Exercise: which of 9 crystals that contain tin has a density of 5.5 g/cm³, within 0.1 g/cm³? The density is calculated with MACE-MPA-0 in MACE, one candidate at a time. For each candidate, the mean atomic mass is given:

```
candidate     structure  mean atomic mass (u)
LiAu2Sn2Pb          R3m                140.92
Cd2Sn2TeSe2S       Pmm2                 97.48
V3Ge2Sn2C3         P3m1                 57.15
Sn9Pb3O16          C222                 69.50
NaSn2BiO6          C2/m                 56.54
Si3GeSn2             Cm                 65.72
Sr3Al2Sn2          Immm                 79.18
GeSnS2O2           Cmmm                 47.91
CdSnO2             I4mm                 65.78
```

Use the trend found earlier for crystals that contain tin: a higher mean atomic mass mostly means a higher density. First, CdSnO2. Its density comes out as 5.8 g/cm³. To bring the value down, we choose a lower mean atomic mass. V3Ge2Sn2C3 has 57.15 u and gives 5.8 g/cm³. Since the value is too high, GeSnS2O2 follows, its mean atomic mass being lower at 47.91 u. It yields 4.9 g/cm³. A linear estimate places the target at about 54.07 u in mean atomic mass. Of the remaining crystals, NaSn2BiO6 (56.54 u) is nearest. Result: 5.5 g/cm³. The search ends here: this crystal is the one sought, after four runs.